Calculations with GLLB-SC in GPAW 26.7.0 are made, one candidate after another, to find which of 12 crystals of space group P4/mmm reaches an effective electron mass of 0.35 mₑ within 0.02 mₑ. The crystal structures had previously been relaxed with PBEsol, and these calculations were made on the relaxed structures. The table below gives, for each candidate, the band gap obtained in earlier calculations.

```
candidate   band gap (eV)
Sr2HfTiO6           4.784
Ba2TeS              3.266
ZrPbSeO2            1.875
ScAlN2              2.253
Ca6AsPN2            2.329
Cs3KIBrCl2          7.834
Ba2ZrPbO6           1.471
Ba2ZrHfO6           6.325
CdPbF4              5.235
BaCaTi2O6           3.917
BaPbTe2             2.128
BaCdF4              7.608
```

The selection is guided by a trend found earlier for crystals of space group P4/mmm: those with a larger band gap tend to have a larger effective electron mass. The first calculation concerns CdPbF4, and the result is 0.54 mₑ. As the result exceeds the target, the next candidate should have a smaller band gap. Ba2TeS, with 3.266 eV, gives 0.38 mₑ. The last two results, joined by a straight line, suggest a band gap of about 2.897 eV. Among the candidates not yet calculated, Ca6AsPN2 (2.329 eV) is closest. It gives 0.35 mₑ. Since this result is within the tolerance, the crystal in question is the one looked for.